Of 14 crystals of space group R-3m, one was sought with a density of 5.88 g/cm³, within 0.30 g/cm³. The density was calculated candidate by candidate, using PBE in VASP 6.6.1. Before the runs, the mean atomic mass of all candidates was available, as follows.

```
candidate	mean atomic mass (u)
Ca2Cl	38.5
CdMo2	101.4
BiSbS4	76.5
Ru2S	78.1
In3B2	73.2
Li3Mg3H2	12.0
Ca2SeO	43.8
DyBe	85.8
NaH3	6.5
RuSi4	42.7
Bi3H2	125.8
SbTe2O3	70.8
Ga2InN3	49.4
Ba5HfO2	112.1
```

For crystals of space group R-3m, earlier results showed mean atomic mass and density rising together: where the mean atomic mass was higher, the density was mostly higher as well. The candidates were chosen accordingly.

1. Started with NaH3, which gave 0.97 g/cm³.
2. Too low, so a crystal with a higher mean atomic mass was taken next: SbTe2O3 (mean atomic mass 70.8 u). It gave 6.52 g/cm³.
3. The last result was above the target. Next was Ga2InN3, chosen for its lower mean atomic mass of 49.4 u, and it gave 6.04 g/cm³.

Its result lay within the tolerance, so this was the crystal looked for. The search ended after three runs.